### Density of Ge2SnTe2Se (P3m1) as a function of biaxial strain in the (0001) plane

The aim is to find the biaxial strain in the (0001) plane at which Ge2SnTe2Se (P3m1) has a density of 6.35 g/cm³, within 0.01 g/cm³. The density is calculated with PET-OMAD-S in UPET. The available settings are limited to -1.5, -0.75, 0, +0.75 and +1.5 %.

At 0 %, the first run yields 6.30 g/cm³.
Given that stretching a crystal usually lowers its density and that the present value is too low, the next run uses -1.5 %. Its result is 6.38 g/cm³.
A straight line through the two latest runs meets the target at roughly -0.94 %. The next run is therefore at -0.75 %, the nearest available setting, giving 6.34 g/cm³.
At -0.75 % the value is 6.34 g/cm³, which meets the target of 6.35 g/cm³. The search took three runs.